Target mean nearest-neighbour distance for NaLaHf2O6 (P4/mmm), varying the pressure

For NaLaHf2O6 (P4/mmm), the pressure is varied until the mean nearest-neighbour distance is 2.197 Å within 0.002 Å. Each run is a PBE calculation in Quantum ESPRESSO. Calculations are available at 0, 3, 6 and 9 GPa and at no other settings.

A first calculation at 0 GPa yields 2.211 Å. Next run: 3 GPa, chosen because the value is too high and pressure usually brings the atoms closer together. It gives 2.197 Å. The search ends with this run, as the result lies within the tolerance.